## A crystal with a chosen density from among crystals of space group P6_3/mmc that contain oxygen

Which of 11 crystals of space group P6_3/mmc that contain oxygen has a density of 8.109 g/cm³, within 0.100 g/cm³? Calculations with PET-MAD-S 1.6 in UPET answer this, one candidate at a time. The mean atomic mass is already known for every candidate and is listed in the table below.

| candidate | mean atomic mass (u) |
|---|---|
| InCuO2 | 52.59 |
| AlCuO2 | 30.63 |
| GaCuO2 | 41.32 |
| AlAgO2 | 41.71 |
| LuAlO3 | 49.99 |
| SrTiO3 | 36.70 |
| ScBiO3 | 60.39 |
| TlCuO2 | 74.98 |
| K2CO3 | 23.03 |
| AuPbO2 | 109.04 |
| Mg2In2O5 | 39.80 |

For crystals of space group P6_3/mmc that contain oxygen, earlier results suggest a simple guide: a higher mean atomic mass usually comes with a higher density. The choice of candidates follows this rule.

A first calculation, for Mg2In2O5, gives 5.110 g/cm³. This is too low, so a crystal with a higher mean atomic mass comes next: TlCuO2, whose mean atomic mass is 74.98 u. It gives 8.149 g/cm³. This meets the target 8.109 g/cm³ within the tolerance, and the search among the crystals concludes after two runs.